### Zr3TiPt4Si4 (Pm): solving for the biaxial strain in the (001) plane that yields a given mean nearest-neighbour distance

This search looks for the biaxial strain in the (001) plane that brings the mean nearest-neighbour distance of Zr3TiPt4Si4 (Pm) to 2.5461 Å within 0.0008 Å, using the unnamed plane-wave code with r2SCAN. You can choose from -1, 0, +1 and +2 %. Other settings cannot be run.

Our first setting is +1 %, which gives 2.5504 Å.

Running 0 % next gives 2.5456 Å. This setting was chosen because the value was too high and stretching a crystal usually moves its atoms apart.

This meets the target within the tolerance. The search took two runs in total.

An interpolation between the calculated points puts exactly 2.5461 Å at around +0.10 %.